The task was to set the share of Pd replaced by Ru so that Pd (fcc) had a lattice parameter a of 3.8546 Å, within 0.0060 Å. Calculations with PBEsol in VASP 6.6.1 answered it. The answer had to come from runs at 0, 25, 75 and 100 %. Those were the only settings allowed.

We started at 0 %. The result was 3.8729 Å.

The first run sat at the edge of the available settings, and its value came out too high. That left one side to search. 25 % came next and gave 3.8442 Å.

The target of 3.8546 Å fell between the results for 0 % and 25 %. These were neighbours among the settings. Neither came within the tolerance. The search found no setting. The nearest result was 3.8442 Å, for 25 %. A linear estimate put the target at about 16 %.